I search 8 crystals of space group R-3m that contain copper for a density of 8.78 g/cm³ ± 0.10 g/cm³, calculating one candidate after another with PBE in VASP 6.6.1.

Below, I list the known mean atomic mass of every candidate.

```
candidate,mean atomic mass (u)
CoCu3,62.4
Ni2Cu5,62.2
MgCu4O5,35.8
Al2Cu3Ag3,71.0
Co3Ni3Cu2,60.0
Cu2SO,43.8
InCu3O2,56.2
Cu2AgPt,107.5
```

Earlier results for crystals of space group R-3m that contain copper show that those with a higher mean atomic mass mostly have a higher density. I use this to guide the choice.

First, MgCu4O5: 6.19 g/cm³. Too low. I pick Ni2Cu5, with a higher mean atomic mass of 62.2 u, and get 8.90 g/cm³. A straight line through the last two results puts the target at a mean atomic mass of about 61.0 u. Of those left, Co3Ni3Cu2 comes nearest (60.0 u), and it gives 8.86 g/cm³. This crystal fits the requirement. Search complete.